Question: which of 13 crystals that contain sodium reaches a volume per atom of 47.7 Å³, within 1.0 Å³? I compute candidates one by one using PBEsol in VASP. The table shows the mean atomic mass, which is known for all candidates.

| candidate | mean atomic mass (u) |
|---|---|
| NaCaF3 (cubic perovskite) | 24.01 |
| NaF (NiAs type) | 20.99 |
| NaScSe2 (P4/mmm) | 56.47 |
| NaPtN (P4/nmm) | 77.36 |
| NaVS3 (cubic perovskite) | 34.02 |
| NaCl (R3m) | 29.22 |
| NaPbI3 (cubic perovskite) | 122.18 |
| Na3AsF6 (Fm-3m) | 25.79 |
| NaScSe2 (C2/m) | 56.47 |
| NaFeN (P6_3mc) | 30.95 |
| K3Na (Fm-3m) | 35.07 |
| Na3TeH (Pm-3m) | 39.52 |
| NaY (CsCl type) | 55.95 |

Guide for the choice: in earlier results for crystals that contain sodium, crystals with a higher mean atomic mass have mostly had a larger volume per atom. The search begins with NaPtN, with a volume per atom of 15.2 Å³. That is too low, so I turn to a crystal with a higher mean atomic mass: NaPbI3, at 122.18 u. It gives 48.4 Å³. This is the crystal I was looking for, so the search ends here.